Here we search for the pressure that brings the longitudinal speed of sound of AlCuO2 (R-3m) to 7.728 km/s, to within 0.010 km/s. Each trial is a calculation with PBEsol in VASP. Only 0, 2, 4 and 6 GPa are available as settings for the runs, and any answer must be chosen from among them.

At 0 GPa, the starting point of the search, the result is 7.548 km/s. Since the first run sat at the edge of the available settings and its value was too low, all remaining candidates lie on one side. Of these, 2 GPa comes next, and it gives 7.625 km/s. Using a straight line through the last two points, we estimate that the target lies at about 4.7 GPa. The run at 4 GPa, the nearest available setting, yields 7.700 km/s. The value moved toward the target without reaching it, so we take a further step to 6 GPa. The result is 7.768 km/s. The search stops at this point because the target 7.728 km/s falls between the results of the neighbouring settings 4 GPa and 6 GPa, and both lie outside the tolerance. The closer one is 4 GPa, giving 7.700 km/s. Interpolating along a straight line between the two results places the target at about 4.8 GPa.

All the runs from this walk-through are gathered in the next table, listed from first to last.

\begin{tabular}{lr}
\hline
pressure (GPa) & longitudinal speed of sound (km/s) \\
\hline
0 & 7.548 \\
2 & 7.625 \\
4 & 7.700 \\
6 & 7.768 \\
\hline
\end{tabular}